This report follows a search among 15 crystals that contain silicon. The target is a minimum direct gap of 4.878 eV within 0.200 eV, and we calculate each candidate with HSEsol in VASP. The crystal structures come from an earlier relaxation with PBEsol.

The table below lists the mean atomic mass of each candidate, which is already known.

\begin{tabular}{lr}
\hline
candidate & mean atomic mass (u) \\
\hline
HfSiSn2O8 (Cmm2) & 47.7 \\
SiGe2Sn (P-4m2) & 73.0 \\
SiGeO4 (P-42\_1m) & 27.5 \\
Si5Ge (Imm2) & 35.5 \\
Si2GeSnO8 (P2) & 31.3 \\
Si3N4 (P6\_3/m) & 20.0 \\
CrSi2 (P6\_222) & 36.1 \\
MgSiN2 (R3m) & 20.1 \\
SiO2 (Pa-3) & 20.0 \\
Sc2SiGeO7 (Cm) & 27.5 \\
SiGe7 (P3m1) & 67.1 \\
SiS2 (I-42d) & 30.7 \\
La2SiGeO7 (Cm) & 44.6 \\
SiO2 (P4\_12\_12) & 20.0 \\
SiGeO4 (F-43m) & 27.5 \\
\hline
\end{tabular}

The search relies on earlier results for crystals that contain silicon, in which a higher mean atomic mass mostly comes with a smaller minimum direct gap. First we calculate SiGe2Sn and obtain 0.658 eV. The last value lies below the target, so the next candidate needs a lower mean atomic mass. We choose HfSiSn2O8 (47.7 u), which gives 3.680 eV. By linear estimate from the last two results, the target lies near a mean atomic mass of 37.7 u. The closest remaining candidate, CrSi2 at 36.1 u, gives 1.588 eV. For CrSi2, the value moves the wrong way despite its mean atomic mass. So mean atomic mass is not the only factor, and the search continues. We are below the target and move to a lower mean atomic mass: Si3N4, at 20.0 u, yields 5.908 eV. We are above the target and move to a higher mean atomic mass: SiGeO4 (P-42_1m), at 27.5 u, yields 4.960 eV. This crystal is the one the search looks for, so it ends here.